**Finding a target ionisation energy among films with (110) faces that contain nitrogen**

The runs below search 10 films with (110) faces that contain nitrogen for one whose ionisation energy is 7.0 eV, allowing 0.1 eV either way. Each run covers one candidate and uses PBE0@PBE in GPAW 26.7.0. Structural relaxation was done beforehand with PBE, and the values here were calculated on those structures. For each candidate, the band gap is already known from previous calculations. These values are listed below.

```
candidate       crystal structure                    film  band gap (eV)
GaInN2(110)                 I-42d                   3.4 Å           3.06
InAlN2(110)                 I-42d                   8.4 Å           2.58
LiSi2N3(110)                    –  9 Å, Li at the surface           5.67
BN(110)               zinc blende                   5.1 Å           4.78
GaN(110)              zinc blende                   6.4 Å           3.34
Ca3BN3(110)                P4/mmm                  12.6 Å           2.40
Al3PN2(110)                Cmc2_1                  10.1 Å           3.80
LaNO4(110)               I4_1/amd                   5.0 Å           5.65
AlN(110)              zinc blende                  15.6 Å           4.72
LiAgSi4N6(110)                  –  9 Å, Ag at the surface           4.01
```

Among films with (110) faces that contain nitrogen, earlier results suggest that a larger band gap mostly goes with a higher ionisation energy. The search uses this to choose the next candidate.

The search starts with Ca3BN3(110), whose ionisation energy turns out to be 3.9 eV.

Too low, so the next choice is LaNO4(110), whose band gap is larger (5.65 eV). The result is 7.9 eV.

By a linear estimate from the last two results, the target corresponds to a band gap near 4.92 eV. The closest remaining candidate is BN(110) (4.78 eV), which yields 7.8 eV.

The last result is too high, so a crystal with a smaller band gap is next: LiAgSi4N6(110), whose band gap is 4.01 eV. It gives 6.1 eV.

Drawing a straight line through the last two points gives a band gap of roughly 4.42 eV for the target, and the nearest remaining candidate, AlN(110) (4.72 eV), yields 7.0 eV.

The search stops here, since this crystal is the one that was looked for.